## Finding the share of Ti replaced by Zr that gives HfTi3O8 (C222) the wanted formation energy

This memo describes a search for the share of Ti replaced by Zr at which HfTi3O8 (C222) has a formation energy of -3.3320 eV/atom, within 0.0100 eV/atom. Each run is a calculation with MACE-MPA-0 in MACE. Runs are possible at 0, 33.3, 66.7 and 100 % and at no other setting.

A first run at 33.3 % gives -3.3885 eV/atom.
The value is below the target. With only one run it is not yet clear which direction raises it, so the next run is at 66.7 %, which gives -3.4709 eV/atom.
A linear estimate from the last two runs puts the target at about 10 %. We run the nearest available setting, 0 %, and get -3.3329 eV/atom.
That result is close enough to -3.3320 eV/atom, and the search stops.

The following table gives each run in turn, in the same order as the calculations were done.

```
share replaced (%)	formation energy (eV/atom)
33.3	-3.3885
66.7	-3.4709
0	-3.3329
```